The density of Sn3SeS5 (P3m1) as a function of biaxial strain in the (0001) plane, with a search for a target value

Using PET-OMat-S+D3(BJ) in UPET, I searched for the biaxial strain in the (0001) plane that gives Sn3SeS5 (P3m1) a density of 4.80 g/cm³, within 0.01 g/cm³. I can give results for -2.25, -1.5, -0.75 and 0 % only, since these are the settings at which runs are possible.

I start at 0 %, which gives 4.74 g/cm³. The value so far is too low. Since stretching a crystal usually lowers its density, I moved to -1.5 %, which gave 4.80 g/cm³. It meets the target of 4.80 g/cm³ within the tolerance, so I made no further runs.